Target longitudinal speed of sound: a search through crystals that contain scandium

Calculations with r2SCAN in the unnamed code were run on 14 crystals that contain scandium, one at a time, to find one whose longitudinal speed of sound reached 8.890 km/s within 0.200 km/s.

The mean atomic mass of each candidate was already known:

```
candidate     structure  mean atomic mass (u)
YSc2InAs4        I4/mmm                 74.17
ScInTe2            R-3m                103.74
ScIn3N4           Pm-3m                 55.68
Sc3AlN4            C2/m                 27.23
ScGa2N3            Imm2                 37.74
Sc2Ga4FeGe2      I4/mmm                 63.32
YSc2In2N5          Imm2                 47.85
ScAuO2             R-3m                 68.48
Sc3Tl        Cu3Au type                 84.81
ScAl2GaO6            R3                 26.46
ScHfN2           P4/mmm                 62.87
ScAlN2            P-4m2                 24.99
ScS           rock salt                 38.51
Sc2PdPtSb2        P-4m2                105.82
```

Guide for the choice: in earlier results for crystals that contain scandium, those with a higher mean atomic mass mostly had a lower longitudinal speed of sound.

The first crystal calculated was ScAuO2, with a result of 5.037 km/s. To bring the value up toward the target, a lower mean atomic mass was tried: ScAlN2, at 24.99 u, which gave 8.802 km/s. Its result lay within the tolerance, so this was the crystal looked for. The search ended after two runs.